### Searching crystals that contain calcium for a target density

We search 9 crystals that contain calcium for a density of 5.19 g/cm³, with a tolerance of 0.10 g/cm³. Candidates are calculated one by one using PBE in the unnamed code. The mean atomic mass of every candidate is already known and is listed below.

```
candidate          mean atomic mass (u)
Ca3Ru2Te (P6/mmm)                  75.0
CaSb4 (P6/mmm)                    105.4
Ca2Ge3 (P-3m1)                     59.6
Ca2Pd (Pnnm)                       62.2
Ca2Ge2N (P6/mmm)                   47.9
Ca3H2 (P-3m1)                      24.5
Ca3S (Cu3Au type)                  38.1
Ca2H3 (P-3m1)                      16.6
CaHf4 (P6/mmm)                    150.8
```

Earlier results for crystals that contain calcium suggest a rule. Those with a higher mean atomic mass mostly show a higher density, and this steers the choice.

Starting with Ca3S, we get 2.06 g/cm³. The result falls short of the target. We pick a crystal with a higher mean atomic mass, CaSb4 at 105.4 u, and obtain 5.20 g/cm³. This is the crystal the search was looking for.